A search among crystals of three elements for a prescribed maximum zone-centre phonon frequency without LO shift

The target is a maximum zone-centre phonon frequency without LO shift of 454.85 cm⁻¹ ± 20.00 cm⁻¹. Among 12 crystals of three elements, candidates are calculated one by one using PET-OMAD-S (UPET). Earlier calculations give the bulk modulus of each candidate:

```
candidate         bulk modulus (GPa)
HfWC (P3m1)                   222.17
GaAlSb2 (Pmc2_1)               48.74
AlCuIr2 (P4/mmm)              231.70
Si6Ge5Sn (Cm)                  71.88
CuAuSb2 (P-3m1)                91.23
Pb2TeS (P4/mmm)                47.16
Si5Ge2Sn3 (R3m)                62.69
La2CdPb (Amm2)                 45.36
ScH2Cl (P6/mmm)                73.88
Al5As2P3 (I-4m2)               76.81
Ca2SbI (R-3m)                  26.69
TaCu3Te4 (P-43m)               32.46
```

Candidates are ordered using a trend found earlier for crystals of three elements, in which a higher bulk modulus mostly goes with a higher maximum zone-centre phonon frequency without LO shift.

Initial candidate: ScH2Cl, with 1345.86 cm⁻¹. The next candidate, Ca2SbI, has a lower bulk modulus of 26.69 GPa, chosen because the last result was too high. Its result is 199.31 cm⁻¹. The last two points, taken as linear, give a bulk modulus of about 37.21 GPa for the target. The nearest remaining candidate, TaCu3Te4 with 32.46 GPa, gives 219.68 cm⁻¹. The last value lies below the target. Moving to a higher bulk modulus, Si5Ge2Sn3 (62.69 GPa) is calculated, and 465.27 cm⁻¹ is obtained. This crystal is therefore identified as the one sought, and no further candidates are examined.